**Tuning the density of BN (Fmm2) by biaxial strain in the (010) plane**

At what biaxial strain in the (010) plane would the density of BN (Fmm2) reach 2.53 g/cm³, within 0.01 g/cm³? Calculations with LDA in ABINIT were used to find out. Only a fixed set of settings was available for the simulations: -3.6, -2.4, -1.2 and 0 %.

A first calculation at 0 % yielded 2.35 g/cm³.
The value so far was too low. Since stretching a crystal usually lowers its density, the next run used -1.2 %, which gave 2.40 g/cm³.
A straight line through the last two runs reached the target at about -4.3 %. The nearest available setting was -3.6 %, which gave 2.53 g/cm³.
The value was within the tolerance of the target, which ended the search after three runs.